Searching among crystals of space group R3m for a target elastic constant C13

For a set of 10 crystals of space group R3m, the task is to find one with an elastic constant C13 of 33.8 GPa, within 2.0 GPa. Candidates are calculated one by one with PBE in the unnamed code.

The mean nearest-neighbour distance of each candidate is known from earlier calculations and is listed in the table below.

```
candidate,mean nearest-neighbour distance (Å)
GaInP2,2.43
Al2Ga3AsP4,2.39
Ga2AsP,2.42
ZnGaTlO4,2.02
GaInAsP,2.46
ScZnTlO4,2.07
In4P3N,2.43
Ge2SnN4,2.00
ZnBe3Te2S2,2.29
SiGe4SnN8,1.92
```

For crystals of space group R3m, earlier results show that a larger mean nearest-neighbour distance mostly goes with a lower elastic constant C13, and the choice of candidates followed this trend.

We start with ScZnTlO4, which gives an elastic constant C13 of 83.9 GPa.

Because this is too high, we move to a larger mean nearest-neighbour distance and calculate GaInP2, whose mean nearest-neighbour distance is 2.43 Å. This gives 34.0 GPa.

The search stopped here, since this crystal gives the required value within the tolerance.